Task: find the biaxial strain in the (100) plane at which the maximum zone-centre phonon frequency without LO shift of AgMo (Cmmm) reaches 203.0 cm⁻¹, within 0.6 cm⁻¹. Calculations use PBE in VASP. The available settings are limited to -2, -1, 0, +1 and +2 %, and no runs are possible in between.

Run 1 at -1 %: 199.8 cm⁻¹.

The result lies below the target. A second run at 0 % is made to find the direction and yields 196.9 cm⁻¹.

By a linear estimate the target lies at about -2.1 %. The nearest setting, -2 %, is run next and gives 202.6 cm⁻¹.

That meets the target of 203.0 cm⁻¹ within the set tolerance, so no further runs are needed.